At which share of Ca replaced by Pb does CaSe (rock salt) have a mean nearest-neighbour distance of 3.0268 Å, within 0.0060 Å? We answer this question with PBEsol calculations in VASP 6.6.1. Our runs are limited to the settings 0, 25, 50, 75 and 100 %.

The first run, at 100 %, gives 3.0518 Å.

I start at one end of the range, and the result is too high. This leaves settings on one side only. With 75 %, the value becomes 3.0291 Å.

With 3.0291 Å at 75 %, the search reaches its target. It needs two runs.